## Finding a crystal with a chosen lattice parameter a among crystals of space group Fm-3m

This section searches 13 crystals of space group Fm-3m for one with a lattice parameter a of 11.5555 Å. A deviation of 0.1000 Å is allowed. Each candidate is calculated separately with PET-OMAD-S+D3(BJ) in UPET 0.3.1. The mean atomic mass is already known for every candidate. It is listed in the table below.

| candidate | mean atomic mass (u) |
|---|---|
| Ba2ScTaO6 | 60 |
| Ba2LaTaO6 | 69 |
| Cs2NaYBr6 | 86 |
| Ba2ZnWO6 | 62 |
| Ba2MgWO6 | 58 |
| Cs2AgSbCl6 | 71 |
| BaTi2PbO6 | 54 |
| Ba2TiSnO6 | 54 |
| Ba2ZnMoO6 | 53 |
| BaCaTi2O6 | 37 |
| Cs2LuAgI6 | 131 |
| Cs2NaYCl6 | 59 |
| Ba2LuTaO6 | 73 |

We use a trend to guide the search. For crystals of space group Fm-3m, earlier results link a higher mean atomic mass to a larger lattice parameter a in most cases.

First, Ba2ZnWO6 is calculated. The result is 8.0381 Å. Since the value is too low, the search moves to a higher mean atomic mass. The next candidate is Cs2LuAgI6, with 131 u. It gives 11.5786 Å. Cs2LuAgI6 gives 11.5786 Å, which is close enough to 11.5555 Å. The whole search used two runs.